Target shear modulus in crystals that contain gallium

The search looks among 9 crystals that contain gallium for one with a shear modulus of 40.2 GPa ± 1.0 GPa. Candidates are calculated one by one with SevenNet-l3i5 in SevenNet 0.13.0. Values of volume per atom from earlier calculations are available for all candidates and are shown in the following table.

| candidate | volume per atom (Å³) |
|---|---|
| GaBiO3 (C2/m) | 13.82 |
| GaInCu2O5 (P6_3/mmc) | 12.02 |
| Sc2AlGaIn2N6 (Cm) | 13.78 |
| Ga2In3As5 (C2) | 27.23 |
| GaAl3N4 (P-43m) | 10.89 |
| HfTiGaCuO6 (R3) | 10.99 |
| GaTlCu2S4 (I-4) | 20.97 |
| MnGaInO4 (R3m) | 12.63 |
| CaZn2Ga2 (P4/nmm) | 19.48 |

Among crystals that contain gallium, a larger volume per atom has mostly gone with a lower shear modulus in earlier results, and the search uses this as a guide. We start with GaBiO3: 18.7 GPa. To bring the value up, GaAl3N4 is chosen for its smaller volume per atom of 10.89 Å³. It yields 106.8 GPa. From a straight line through the last two points, the target lies at a volume per atom of about 13.10 Å³, so MnGaInO4, the nearest remaining candidate at 12.63 Å³, is next and gives 39.7 GPa. This crystal fits the requirement within the tolerance, which completes the search after three runs.